### Longitudinal speed of sound of MgO (rock salt) as a function of pressure

For MgO (rock salt), the pressure is sought that gives a longitudinal speed of sound of 9.707 km/s to within 0.020 km/s. Each setting is evaluated with PBEsol in Quantum ESPRESSO 7.5. Because the runs were restricted to 0, 1.5, 3 and 4.5 GPa, intermediate settings are not considered here.

Starting at 1.5 GPa, the calculation returns 9.639 km/s. With the result below the target and no direction yet known, a second run at 3 GPa is needed. It gives 9.747 km/s. The target 9.707 km/s falls between the results for 1.5 GPa and 3 GPa, which are adjacent settings. Both miss the tolerance. Closest: 3 GPa, at 9.747 km/s. A straight line between the two results crosses the target near 2.4 GPa.